Runs with PBE in GPAW are used to locate the biaxial strain in the (0001) plane at which the band gap of ZnS (P6_3mc) equals 2.178 eV, within 0.008 eV. Structures: relaxed with PBEsol before these calculations. Runs can be set up at -1.6, -0.8, 0, +0.8 and +1.6 %. Intermediate settings are not possible.

Run 1, at 0 %, gives 2.238 eV. With the value too high and only one run so far, the next run is at +0.8 %. It gives 2.177 eV. That meets the target 2.178 eV within tolerance. Search stopped after two runs.